This section looks for the pressure at which the density of Co4NiGe (P-6m2) is 9.123 g/cm³, within 0.020 g/cm³. All runs use r2SCAN in VASP. Calculations can be carried out only at the following settings: 0, 2.5, 5 and 7.5 GPa.

A first run at 0 GPa yields 8.999 g/cm³. It is known that pressure raises the density. With the current value too low, the search moves to 5 GPa, and the run returns 9.224 g/cm³. From a linear estimate through the last two runs, the target lies near 2.8 GPa. The run at 2.5 GPa, the closest available, gives 9.114 g/cm³. This is within the tolerance of the target, and the search ends.